**Finding a target ionisation energy among films with (100) faces**

The goal is a crystal with an ionisation energy of 4.90 eV. A deviation of up to 0.08 eV is accepted. There are 9 films with (100) faces to choose from. We calculate them one by one with PBEsol+D3 in GPAW 26.7.0. Before these calculations, the structures were relaxed with a different method, r2SCAN. For each candidate, the band gap is known from earlier work. The table collects these results.

```
candidate        crystal structure    film  band gap (eV)
SiC(100)                      Pmma   9.0 Å          0.184
SiGeO4(100)                   Cmmm  15.2 Å          2.854
Mg5Te3Se2(100)                C2/m   9.2 Å          1.563
Ga2InSbAs2(100)               Imm2   4.2 Å          1.335
AlGa4As4P(100)                Imm2   6.0 Å          0.337
AlGa4Sb5(100)                 Imm2   4.3 Å          1.048
Ga2O3(100)                    C2/m  17.9 Å          2.176
Cd5SeS4(100)                  Imm2   6.2 Å          1.711
Ga5As3P2(100)                 Imm2   5.9 Å          0.321
```

The choice follows a trend seen in earlier results for films with (100) faces. Those with a larger band gap mostly have a higher ionisation energy.

1. First comes Mg5Te3Se2(100). Its result is 5.23 eV.
2. This lies above the target. We therefore try Ga2InSbAs2(100), whose band gap is smaller, at 1.335 eV. Its result is 4.95 eV.

The crystal matches the target within the tolerance. The search ends.